# Which of the crystals of three elements has the required Young's modulus

Among 10 crystals of three elements, we want the one whose Young's modulus lies within 10.0 GPa of 86.9 GPa. We calculate the Young's modulus for one candidate at a time with PET-OMAD-S, using UPET. From earlier calculations, the formation energy of each candidate is already known:

| candidate | structure | formation energy (eV/atom) |
|---|---|---|
| Cu2AgSn2 | C2/m | 0.0545 |
| AlIn2N3 | P-3m1 | -0.2442 |
| Zr2VC3 | P-3m1 | -0.7408 |
| Zr3TiN4 | Pm-3m | -1.9211 |
| ScAuSn | half-Heusler | -0.8270 |
| AlAgS2 | I-42d | -0.7601 |
| Sc4GaN5 | C2/m | -1.6867 |
| TaCuRu2 | Heusler | -0.0893 |
| CsRb3H4 | Pm-3m | -0.1804 |
| Sc5Al2N7 | C2/m | -1.8232 |

We rely on a trend seen earlier for crystals of three elements: where the formation energy is higher, the Young's modulus is mostly lower. This helps decide which candidate comes next.

We start with Sc4GaN5. It gives 335.2 GPa.

Too high. We move to a crystal with a higher formation energy, namely AlIn2N3 (-0.2442 eV/atom), which gives 286.6 GPa.

Since the value is too high, the next choice is Cu2AgSn2, whose formation energy of 0.0545 eV/atom is higher. It yields 40.4 GPa.

A straight line through the last two results suggests a formation energy near -0.0019 eV/atom. TaCuRu2, at -0.0893 eV/atom, is the nearest remaining candidate and yields 199.0 GPa.

The search ends without a result. Its guiding rule points to a formation energy in the range -0.0893 eV/atom to 0.0545 eV/atom, but the list of untried candidates contains nothing in that range. For reference, the closest value obtained was 40.4 GPa, for Cu2AgSn2.